In this part we want to find which of 12 crystals that contain titanium has an elastic constant C13 of 74.2 GPa, within 5.0 GPa. The elastic constant C13 is calculated for one candidate at a time with SevenNet-0 in SevenNet.

Here are the volumes per atom of all the candidates, as found in earlier calculations.

| candidate | volume per atom (Å³) |
|---|---|
| Sm2TiAlO6 (R-3) | 11.4 |
| Ti3Cu2 (I4/mmm) | 15.1 |
| HfTiN2 (P-3m1) | 10.7 |
| TiNbInC (P6_3mc) | 15.6 |
| TiTaW2Mo4 (R-3m) | 16.2 |
| HfTiIn2Si2 (P-3m1) | 18.8 |
| TiMoN (R3m) | 11.7 |
| SrCaTi2O6 (P4/mmm) | 12.0 |
| TiSn3Se8 (R-3m) | 26.9 |
| TiSiO4 (P-42_1m) | 9.3 |
| TiSnPb2O6 (P4/mmm) | 13.3 |
| ZrTiN2 (P4/mmm) | 11.1 |

Among crystals that contain titanium, earlier results show that a lower elastic constant C13 is mostly found where the volume per atom is larger. This guided our choice.

1. The first candidate is Ti3Cu2, and its elastic constant C13 comes out as 137.2 GPa.
2. The value is above the target, so we picked HfTiIn2Si2, which has a larger volume per atom (18.8 Å³). Its result is 70.8 GPa.

This crystal fits the target of 74.2 GPa, and the search ends after two runs.